Sought: which of 14 crystals that contain copper has a Young's modulus of 178.1 GPa, within 4.0 GPa. The Young's modulus is calculated with EAM in LAMMPS, one candidate at a time. Values of volume per atom from earlier calculations are given for each candidate in the table below.

\begin{tabular}{lrr}
\hline
candidate & structure & volume per atom (Å³) \\
\hline
CuAu7 & Fm-3m & 16.38 \\
Ti7CoCu8 & Pmm2 & 14.45 \\
CoNiCuPt & P4mm & 11.96 \\
TiAl4Cu & Amm2 & 16.12 \\
Cu3Au & Cu3Au type & 13.18 \\
FeCu3 & P4/mmm & 11.88 \\
CoCu & P4/mmm & 11.43 \\
Co2NiCu4Pt & P4mm & 11.81 \\
Cu2Pb & I4/mmm & 17.85 \\
TiCu4Pt & F-43m & 12.75 \\
CoNiCu2 & I-4m2 & 11.38 \\
Fe2CoCu & Cmmm & 11.69 \\
Co3Cu & R-3m & 11.31 \\
AlNiCu2 & P3m1 & 12.60 \\
\hline
\end{tabular}

Earlier results for crystals that contain copper show that those with a larger volume per atom mostly have a lower Young's modulus. This was used to guide the choice.

The search starts with CoNiCuPt, for which a Young's modulus of 152.5 GPa is obtained.

The value lies below the target. A smaller volume per atom is therefore sought, and CoNiCu2, at 11.38 Å³, gives 176.6 GPa.

This crystal matches the target, so the search is stopped. Total: two runs.